Among 15 crystals that contain tellurium, we search for one with an effective hole mass of 0.862 mₑ within 0.030 mₑ, calculating each candidate separately with PBE in VASP.

The band gap of each candidate is known from earlier calculations and is listed in the table below.

| candidate | structure | band gap (eV) |
|---|---|---|
| Zn6TeCN2 | Pmn2_1 | 0.63 |
| Cd6TeSe4S | Cm | 0.35 |
| Ga2TeSe | P4/mbm | 0.33 |
| Sb2Te2S | P2_1/m | 0.36 |
| GaHgTeSe | C2 | 0.95 |
| InTlTe2 | I4/mcm | 0.58 |
| Mg3Cd3Te5Se | Cm | 1.34 |
| NaCuTe | P4/nmm | 0.61 |
| Mg2Cd3Hg3Te8 | P222 | 0.39 |
| MgPb4Te2Se3 | Cm | 0.81 |
| Zn8Te3Se4S | P3m1 | 0.32 |
| NaLiGa2Te4 | I-4 | 1.49 |
| Mg3Zn2CdTe6 | P3m1 | 1.07 |
| K6MgTe4 | P6_3mc | 1.96 |
| CsLiTeO4 | I-4 | 2.85 |

Earlier results for crystals that contain tellurium show that those with a larger band gap mostly have a larger effective hole mass. This guides the choice of the next candidate.

A first calculation on MgPb4Te2Se3 returns 0.204 mₑ. To bring the value up, the next candidate has a larger band gap: NaLiGa2Te4 (1.49 eV). It returns 0.392 mₑ. Too low, then. Next is K6MgTe4, whose band gap of 1.96 eV is larger, and it yields 0.853 mₑ. With this crystal the search ends after three runs.